To find which of 10 films with (11-20) faces has a surface energy of 0.492 J/m², within 0.090 J/m², we run PBEsol calculations in VASP on one candidate at a time.

Each candidate's mean nearest-neighbour distance is known from earlier calculations and is shown below.

```
candidate,crystal structure,film,mean nearest-neighbour distance (Å)
AlGaInAs3(11-20),P3m1,6.2 Å,2.476
Ga2In2SbAs3(11-20),R3m,8.5 Å,2.534
AlBPN(11-20),R3m,9.5 Å,1.715
MoSi3C4(11-20),P3m1,4.6 Å,1.836
BeO(11-20),wurtzite,10.8 Å,1.602
InSb2P3(11-20),P-6m2,9.2 Å,2.501
GaInP2(11-20),R3m,7.9 Å,2.316
BiSbTe(11-20),P3m1,4.4 Å,2.897
NbVN2(11-20),P-6m2,8.6 Å,2.010
AlGa2As2P(11-20),P3m1,5.9 Å,2.394
```

In earlier results for films with (11-20) faces, the surface energy mostly falls as the mean nearest-neighbour distance rises, so a larger mean nearest-neighbour distance points to a lower surface energy. This guides our choice. First comes BeO(11-20): 1.585 J/m². Too high. We pick a crystal with a larger mean nearest-neighbour distance, NbVN2(11-20) (2.010 Å), and get 2.787 J/m². The result for NbVN2(11-20) moved away from the target, against the rule of thumb, so mean nearest-neighbour distance is not all that counts. We continue the search. To come down, we choose BiSbTe(11-20), whose mean nearest-neighbour distance is larger, at 2.897 Å. Its result is 0.336 J/m². Since the value is too low, the next candidate has a smaller mean nearest-neighbour distance: Ga2In2SbAs3(11-20) with 2.534 Å, giving 0.526 J/m². So this is the crystal we wanted, found after four runs.